We seek the strain along [001] under uniaxial stress at which AlGaBiAs (Pmm2) attains a volume per atom of 27.07 Å³ to within 0.02 Å³, determining it through r2SCAN calculations in GPAW. Calculations are available only at -1, 0, +1 and +2 %, so the answer has to be drawn from these settings.

A calculation at 0 % provides the starting value of 27.19 Å³. The result so far was too high, and since stretching a crystal usually gives it more volume, the next run used -1 %, which gave 27.08 Å³. The result is therefore close enough to the target, and the search concluded after two runs.